The task is to set the biaxial strain in the (001) plane so that the volume per atom of AlAs (zinc blende) is 22.39 Å³, give or take 0.04 Å³. We use r2SCAN calculations in VASP 6.6.1. Only the following settings are possible for the runs: -3, -2, -1 and 0 %.

We begin with a run at -3 %. It gives 22.11 Å³. The result was too low, so the setting had to change. From physics, stretching a crystal usually gives it more volume. This points to -1 %, which gave 22.62 Å³. Fitting a straight line to the last two runs, we expect the target at about -1.9 %. We run at -2 %, as close as we can get. The result is 22.37 Å³. So the target of 22.39 Å³ is met within the tolerance. It took three runs.

Here are all the runs, from first to last.

```
strain (%),volume per atom (Å³)
-3,22.11
-1,22.62
-2,22.37
```